The goal is a Debye temperature of 520 K, within 10 K, among 12 crystals of space group P-3m1. The candidates are calculated one by one with MACE-MPA-0 in MACE. Below is the volume per atom of every candidate as obtained in earlier calculations.

| candidate | volume per atom (Å³) |
|---|---|
| HfTa2N3 | 11.2 |
| BaMg2Sb2 | 32.7 |
| MgCdTe2 | 27.9 |
| CsAu3Se2 | 34.0 |
| BaSr2Nb3O9 | 13.8 |
| CdPb2Se3 | 27.8 |
| In2Fe9GeC3 | 11.4 |
| ScFeAu2O4 | 13.6 |
| TiAl2Ru3 | 14.0 |
| Ba3Nb2PbO9 | 16.7 |
| LuScO3 | 11.9 |
| Sc2AlN3 | 10.5 |

Since earlier results for crystals of space group P-3m1 show that those with a larger volume per atom mostly have a lower Debye temperature, we let the volume per atom guide which candidate comes next.

For BaMg2Sb2, the first candidate, the calculation yields 238 K. Because the result is too low, we choose Ba3Nb2PbO9 next, whose volume per atom of 16.7 Å³ is smaller. Its value is 347 K. Below target. The next choice is Sc2AlN3, with a smaller volume per atom of 10.5 Å³. Its result is 879 K. From a straight line through the previous two points, the target should correspond to a volume per atom near 14.7 Å³. TiAl2Ru3, with 14.0 Å³, is the closest candidate left and comes out at 525 K. Since the result agrees with the target value, 520 K, within the tolerance, this is the crystal we wanted.